**Searching crystals of space group P-4m2 that contain antimony for a set lattice parameter a**

Among 11 crystals of space group P-4m2 that contain antimony, the aim was a lattice parameter a of 4.5450 Å to within 0.0100 Å. Each candidate was calculated in turn with vdW-DF-cx in SIESTA.

Below is the mean atomic mass of each candidate, which was known before the search.

| candidate | mean atomic mass (u) |
|---|---|
| In2SbP | 95.6 |
| AlGaIn2Sb4 | 101.7 |
| In2SbAs | 106.6 |
| In2SbN | 91.4 |
| AlIn2TlSb4 | 118.5 |
| Al2SbAs | 62.7 |
| AlIn2BSb4 | 94.3 |
| TlNiSb2 | 126.6 |
| AlTlSb2 | 118.7 |
| GaTlSb2 | 129.4 |
| Ga2SbAs | 84.0 |

In earlier results for crystals of space group P-4m2 that contain antimony, the lattice parameter a was mostly larger when the mean atomic mass was higher. The candidates were chosen with this in mind.

We started with In2SbN, which gave 3.9427 Å. Since the result was too low, we chose GaTlSb2, with a higher mean atomic mass of 129.4 u. It gave 4.5441 Å. That matched the target of 4.5450 Å, so the search stopped after two runs.